Goal: the biaxial strain in its plane that brings the work function of NbS2 (single layer) to 6.24 eV, within 0.01 eV. Each run is a calculation with PBEsol in VASP. The calculations can be set up at 0, +1.5, +3 and +6 %, and at no other settings.

The run at 0 % comes out at 6.10 eV. Only one direction is open now. The first run used the setting at the edge of the range and fell short, so the next run uses +3 %. Its result is 6.18 eV. A linear estimate from the last two points puts the target near +5.3 %. I run at +6 %, the closest setting, and get 6.24 eV. That is close enough to the target of 6.24 eV, and the search stops after three runs.

Below is the full list of these runs, in the order in which they were run.

| strain (%) | work function (eV) |
|---|---|
| 0 | 6.10 |
| 3 | 6.18 |
| 6 | 6.24 |